Selection of crystals that contain sulfur by band gap

The target is a band gap of 4.05 eV, with a tolerance of 0.10 eV. The candidates are 11 crystals that contain sulfur. The band gap comes from HSE06@PBE calculations in GPAW, one crystal at a time. All calculations start from structures that had been relaxed with PBE. For all candidates, the mean atomic mass is known in advance. It is listed here.

```
candidate             mean atomic mass (u)
Pb6Te3Se2S (C2)                        151
Zn6Cd2Te2SeS5 (Cmm2)                    69
Na2H2SO (Pm)                            16
Zn3Te2S (I-4m2)                         81
Zn4TeSe2S (Pm)                          72
BeCdSeS (Cm)                            58
Li2S (antifluorite)                     15
MgZn2HgSe2S2 (P1)                       72
CaAl4PbS8 (P422)                        44
ZrSiGeS6 (P2)                           43
Cd3SeS2 (P3m1)                          80
```

Earlier results for crystals that contain sulfur show that a higher mean atomic mass mostly goes with a smaller band gap. This guides the choice of candidates.

1. Starting with Zn3Te2S gives 1.77 eV.
2. Below the target. The search turns to Li2S, whose mean atomic mass is 15 u, a lower value. Its result is 4.34 eV.
3. A straight line through the last two results puts the target at a mean atomic mass of about 22 u. Of the candidates left, Na2H2SO comes nearest, with 16 u. It gives 3.98 eV.

That is close enough to 4.05 eV. This crystal is the one looked for.